Using PBEsol in VASP 6.6.1, I calculated the minimum optical phonon frequency for one candidate at a time, to find which of 9 crystals that contain cadmium reaches 66.8 cm⁻¹ within 3.0 cm⁻¹. The following table gives the volume per atom of the candidates, taken from earlier calculations.

```
candidate	structure	volume per atom (Å³)
ZrCd2	I4/mmm	20.5
ZnCd	Fd-3m	18.2
MgCd2AsP	P3m1	20.9
InCd2Ag	F-43m	20.8
Li2ZnCdF6	R3	11.1
CdHg3TeS3	P3m1	27.5
SrGa2Cd2	I4/mmm	22.8
CdPbSe2	P-4m2	33.3
Cd2SeS	Pmn2_1	26.5
```

Among crystals that contain cadmium, a larger volume per atom has mostly gone together with a lower minimum optical phonon frequency in earlier results, and this guided the search.

1. Starting with Li2ZnCdF6, I obtained a minimum optical phonon frequency of 119.2 cm⁻¹.
2. To bring the value down, the next crystal needed a larger volume per atom. I took MgCd2AsP, with 20.9 Å³, and the result was 74.1 cm⁻¹.
3. Joining the last two results by a straight line suggests a volume per atom of about 22.5 Å³. I took SrGa2Cd2 (22.8 Å³), the nearest of those left, and obtained 65.8 cm⁻¹.

The search can stop here, as this crystal matches the target value, 66.8 cm⁻¹.